The band gap of Ga2In2Se3S (P3m1) was to be brought to 0.91 eV, within 0.03 eV, by choice of the biaxial strain in the (0001) plane. The runs used PBE+D3(BJ) in VASP. Only the settings -2, -1, 0, +1 and +2 % were available for the runs.

At +1 %, the first run gave 0.39 eV.

The value was too low. With only one run, the direction was unknown, so a second run followed at +2 %, giving 0.26 eV.

A linear estimate from the last two runs put the target at about -3.0 %. The run was made at -2 %, the nearest available, and gave 0.89 eV.

This was within the tolerance, and the search ended after three runs.

Each run described above appears below, in the order in which it was made.

```
strain (%)	band gap (eV)
1	0.39
2	0.26
-2	0.89
```